At which share of Cd replaced by Zn does the lattice parameter b of Cd4TeSe2S (Pmm2) reach 8.68 Å, within 0.03 Å? To answer this I ran calculations with PBE in VASP 6.6.1. The calculations can only be carried out at 0, 25, 50, 75 and 100 %, so the answer is limited to these settings.

A first run at 100 % gave a value of 8.19 Å. 75 % was tried next, because the first run, made at the end of the range of settings, gave a value that was too low and left candidates on one side only. It gave 8.30 Å. That moved in the right direction but fell short, so the next run was further on, at 50 %, giving 8.47 Å. A linear estimate from the last two runs places the target at about 19 %. I ran the nearest available setting, 25 %, and obtained 8.69 Å. With this result the target is met within the tolerance, after four runs.